A target band gap among crystals of space group R3

We look among 11 crystals of space group R3 for one whose band gap is 0.41 eV, to within 0.08 eV. Each candidate is calculated separately with PBE+D3(BJ) in VASP 6.6.1. Here is the formation energy of each candidate, known from earlier calculations:

| candidate | formation energy (eV/atom) |
|---|---|
| BiSb3I12 | -0.698 |
| TiPbBr6 | -1.282 |
| Sc2I3Br3 | -1.770 |
| MgSeO | -1.432 |
| GaIn3Se6 | -0.455 |
| ScSbI6 | -1.130 |
| Hf3SeS5 | -1.636 |
| TaNbH2S6 | -0.543 |
| BiSbI6 | -0.728 |
| GaIn3S6 | -0.645 |
| Pt3Te5Se | -0.385 |

For crystals of space group R3, earlier results point one way: a higher formation energy mostly comes with a smaller band gap. The choice of candidate follows this.

1. The first crystal calculated is GaIn3Se6. Result: 0.00 eV.
2. Too low, so we go to a lower formation energy: BiSb3I12 (-0.698 eV/atom), which gives 2.02 eV.
3. Join the last two results with a straight line and the target falls at a formation energy near -0.504 eV/atom. We take TaNbH2S6, with -0.543 eV/atom, and get 0.00 eV.
4. On a straight line through the last two points, the target needs a formation energy of roughly -0.574 eV/atom. Nearest among those left: GaIn3S6, at -0.645 eV/atom. It gives 0.43 eV.

That matches the target of 0.41 eV, so this crystal is the one, found after four runs.